The strain along [100] under uniaxial stress at which the minimum direct gap of CaSO4 (Cmcm) reaches 8.602 eV, within 0.006 eV, was determined by calculations with HSE06@PBE in GPAW. All structures used here had first been relaxed with r2SCAN. The settings at which runs are possible are limited to -1.6, -0.8, 0, +0.8 and +1.6 %.

The first run, at +1.6 %, gave 8.571 eV. Since the first run already used an extreme setting and its value came out too low, the search could only continue in one direction. The next run was made at 0 %, which gave 8.633 eV. A straight line through the last two results gives about +0.80 % for the target. The nearest available setting is +0.8 %, which gave 8.603 eV. The tolerance is met by this value, so the search was concluded.

For reference, the runs are collected in the table below, in order of execution.

| strain (%) | minimum direct gap (eV) |
|---|---|
| 1.6 | 8.571 |
| 0 | 8.633 |
| 0.8 | 8.603 |